# Finding the thickness of a film with (101) faces at which SiO2 (rutile) reaches a set mean nearest-neighbour distance

Goal: the thickness of a film with (101) faces at which the mean nearest-neighbour distance of SiO2 (rutile) reaches 1.6039 Å, within 0.0050 Å. Calculations use SevenNet-0 in SevenNet 0.13.0. The available settings are 4.5, 6.8, 9 and 11.3 Å. No others can be run.

The first run is at 9 Å. It gives 1.6869 Å.
This is too high. One run does not show which way to go, so a second run is made at 4.5 Å. It gives 1.6062 Å.
This is within the tolerance. The search ends here.